This search goes through 10 films with (110) faces to find one whose electron affinity is 4.5 eV, within 0.1 eV. Candidates are run one at a time with PBEsol in VASP. Earlier calculations have already provided the band gap of these candidates. They are listed here.

| candidate | crystal structure | film | band gap (eV) |
|---|---|---|---|
| Ba2LiReO6(110) | Fm-3m | 5.7 Å | 2.09 |
| SnC(110) | zinc blende | 5.3 Å, H-capped | 2.24 |
| NaBr(110) | rock salt | 16.7 Å | 3.64 |
| GaAs(110) | zinc blende | 12.1 Å | 0.80 |
| ZnSe(110) | zinc blende | 8.1 Å | 1.90 |
| Li3ICl2(110) | I4/mmm | 8.2 Å | 4.90 |
| NaLiCl2(110) | – | 7 Å, Na at the surface | 4.56 |
| GaCuS2(110) | I-42d | 5.6 Å | 0.91 |
| RbI(110) | CsCl type | 12.3 Å | 3.19 |
| TiO2(110) | Pbcn | 3.5 Å | 3.18 |

To choose the next candidate, the workflow relies on earlier results for films with (110) faces: in these, a larger band gap mostly comes with a smaller electron affinity. The first candidate is RbI(110), and its electron affinity comes out as 1.8 eV. That is too low, so the next candidate has a smaller band gap: GaCuS2(110), with 0.91 eV. It gives 4.6 eV. This crystal therefore meets the target of 4.5 eV, and the search is complete after two runs.